The question is at which pressure the mean nearest-neighbour distance of MgTi2O4 (spinel) reaches 1.988 Å, to within 0.002 Å. We answer it by calculation with SevenNet-l3i5 in SevenNet 0.13.0. It is worth stating the constraint explicitly: the only settings available for runs are 0, 2.5, 5 and 10 GPa.

The first run, at 0 GPa, gives 1.999 Å. The value so far is too high. Since pressure usually brings the atoms closer together, the next setting should lie on the side this indicates, and so we take 2.5 GPa, which gives 1.987 Å.

That meets the tolerance, and we can stop after two runs. An interpolation between the runs places exactly 1.988 Å at roughly 2.29 GPa.